Among 11 crystals that contain palladium, I look for one with a maximum atomic spin moment of 2.35 μB, allowing 0.10 μB either way. Each candidate is calculated separately with LDA in SIESTA. For the structures themselves I relied on a prior relaxation with PBE.

The table shows the density of states near the Fermi level of the candidates, taken from earlier calculations.

\begin{tabular}{lr}
\hline
candidate & DOS within 0.2 eV of the Fermi level (states/eV per atom) \\
\hline
Co2PdRuGe2 (P-6m2) & 1.273 \\
Fe2PdPt (P4/mmm) & 0.685 \\
Co2PdIrGe2 (P-6m2) & 1.141 \\
FePd (R-3m) & 0.962 \\
Fe2PdPt (I4/mmm) & 0.700 \\
Fe2PdRu (P4/mmm) & 1.119 \\
NiPd (R-3m) & 1.756 \\
MnCoPdPt (Pmmm) & 1.317 \\
Ni2PdPt (P4mm) & 1.585 \\
Ni2Pd (I4/mmm) & 1.789 \\
MnFe2Ni3Pd2 (Pmm2) & 0.966 \\
\hline
\end{tabular}

Earlier results on crystals that contain palladium link a higher density of states near the Fermi level to a smaller maximum atomic spin moment in most cases, and I rely on that when picking candidates. I begin the search with Fe2PdPt (I4/mmm) and obtain a maximum atomic spin moment of 2.90 μB. That is too high, so I turn to a crystal with a higher density of states near the Fermi level: FePd, whose density of states near the Fermi level is 0.962 states/eV per atom. It gives 2.95 μB. I expected FePd to come closer, but its result moved away from the target. The density of states near the Fermi level is clearly not all that counts, so I continue. To bring the value down, I go to a crystal with a higher density of states near the Fermi level: Co2PdIrGe2 (1.141 states/eV per atom). It gives 0.93 μB. The linear estimate from the last two results is a density of states near the Fermi level of about 1.015 states/eV per atom. Among the remaining crystals, MnFe2Ni3Pd2 with 0.966 states/eV per atom is nearest, and its result is 3.61 μB. From the last two results, a straight line suggests a density of states near the Fermi level near 1.048 states/eV per atom. I take Fe2PdRu, the nearest of those left at 1.119 states/eV per atom, and obtain 2.34 μB. So this is the crystal the search was after, and I stop here.